At which pressure does the density of LiAl (Fd-3m) reach 2.100 g/cm³, within 0.020 g/cm³? I answered this with MS2 calculations in GPAW. The only settings available for runs are 0, 4, 8 and 12 GPa.

Starting at 0 GPa, I get 1.780 g/cm³. The result so far is too low. Since pressure raises the density, I moved to 8 GPa, which gives 2.003 g/cm³. From a linear estimate over the last two runs, the target should be near 11.5 GPa. The nearest setting I can use is 12 GPa: 2.095 g/cm³. This meets the target of 2.100 g/cm³ within the tolerance, and I stopped after three runs.